The aim here is to find the biaxial strain in the (001) plane at which Mo (bcc) attains a product of resistivity and mean free path of 5.92 ×10⁻¹⁶ Ω m², to within 0.02 ×10⁻¹⁶ Ω m². The answer comes from calculations with PW91, run in VASP. Within this study, a crystal can be computed at -1.6, -0.8, 0, +0.8 and +1.6 % only.

The search begins at 0 %, where the result is 6.03 ×10⁻¹⁶ Ω m². Because the value is above the target and its trend is not yet known, the next run is placed at -1.6 %. It gives 5.82 ×10⁻¹⁶ Ω m². On a linear estimate from the last two runs, the target lies near -0.84 %. The nearest setting on offer is -0.8 %, with a result of 5.93 ×10⁻¹⁶ Ω m². That is close enough to the target of 5.92 ×10⁻¹⁶ Ω m², so the search stops after three runs.